The lattice parameter c of Cd2TeSe (P3m1) is to be brought to 7.2062 Å, within 0.0050 Å, by a suitable choice of share of Se replaced by S. The calculations use Stillinger-Weber in LAMMPS 22 Jul 2025. Only the settings 0, 25, 50, 75 and 100 % are available for runs.

At 100 %, the first run yields 7.1613 Å. A result below the target from the first run, made at an extreme setting, leaves only one side of the range to explore. The search therefore moves to 50 %, where the value is 7.2035 Å. Since this falls within the tolerance, the search is complete after two runs.